### Selecting from films with (11-20) faces by surface energy

We have 10 films with (11-20) faces and want one with a surface energy of 0.317 J/m², within 0.030 J/m². The surface energy is calculated for one candidate at a time, with PET-MAD-S 1.6+D3(BJ) using UPET 0.3.1. We begin with what is already known. Earlier calculations provide the mean nearest-neighbour distance for every candidate, and these values are collected here.

| candidate | crystal structure | film | mean nearest-neighbour distance (Å) |
|---|---|---|---|
| Sr2CaF6(11-20) | P-3m1 | 7.9 Å | 2.354 |
| BaMgC2O6(11-20) | R-3m | 10.2 Å | 1.493 |
| Al3GaSb4(11-20) | R3m | 4.4 Å | 2.613 |
| AlInP2(11-20) | R3m | 8.0 Å | 2.380 |
| InBSbP(11-20) | P3m1 | 7.9 Å | 2.151 |
| AlGa2SbP2(11-20) | P3m1 | 6.1 Å | 2.389 |
| AlGaInAs3(11-20) | P3m1 | 10.4 Å | 2.465 |
| AlGaSbP(11-20) | R3m | 6.2 Å | 2.413 |
| RbLaF4(11-20) | R-3m | 8.3 Å | 2.393 |
| Ag2IBr(11-20) | R3m | 6.7 Å | 2.680 |

Among films with (11-20) faces, earlier results show a general pattern: where the mean nearest-neighbour distance is larger, the surface energy is mostly lower. This helps guide the search.

For the first candidate, InBSbP(11-20), the surface energy is 0.760 J/m². This is above the target. A larger mean nearest-neighbour distance should help. Ag2IBr(11-20) has a mean nearest-neighbour distance of 2.680 Å, and its result is 0.180 J/m². Joining the last two results with a straight line points to a mean nearest-neighbour distance near 2.555 Å. The closest remaining candidate is Al3GaSb4(11-20), at 2.613 Å, which yields 0.649 J/m². After three runs, it is worth taking stock. The rule behind the search, together with the values computed so far, places the wanted mean nearest-neighbour distance between 2.613 Å and 2.680 Å. None of the candidates left to try has a value in that interval, so the search stops at this point. Of the crystals computed, Ag2IBr(11-20) came closest, at 0.180 J/m².